## Electron affinity of films that contain carbon: locating a target value

Among 10 films that contain carbon, we look for one with an electron affinity of 3.8 eV, to within 0.1 eV. Candidates are calculated one after another with r2SCAN in the unnamed plane-wave code. The table gives the band gap of the candidates, taken from earlier calculations.

| candidate | crystal structure | film | band gap (eV) |
|---|---|---|---|
| Si3Ge2SnC2(11-20) | P3m1 | 3.6 Å | 1.16 |
| In2CO(11-20) | P3m1 | 3.7 Å | 0.54 |
| HC2N3(110) | Cmc2_1 | 3.9 Å | 2.89 |
| KSrCO3F(11-20) | P-6m2 | 13.1 Å | 4.27 |
| Si2Ge3C(100) | Imm2 | 3.6 Å | 1.01 |
| Zr2TaSiC4(11-20) | P3m1 | 6.8 Å | 0.22 |
| Na5LiC6(010) | Imm2 | 6.1 Å | 3.91 |
| SiSn2C(11-20) | R3m | 3.8 Å | 0.54 |
| SnGeSiC(11-20) | R3m | 7.5 Å | 0.34 |
| CaC2(001) | I4/mmm | 12.7 Å | 2.00 |

Earlier results for films that contain carbon show that those with a larger band gap mostly have a smaller electron affinity. This guides the choice of the next candidate.

For In2CO(11-20), the first candidate, the calculated electron affinity is 4.7 eV. Since the value exceeds the target, we move to a larger band gap and take CaC2(001), whose band gap is 2.00 eV. The result is 4.3 eV. Linear estimate: band gap about 3.82 eV. Nearest remaining candidate: Na5LiC6(010), 3.91 eV. Result: 0.9 eV. Too low, so a smaller band gap is chosen: HC2N3(110), at 2.89 eV. Result: 3.7 eV. This is the crystal that was looked for. The search took four runs.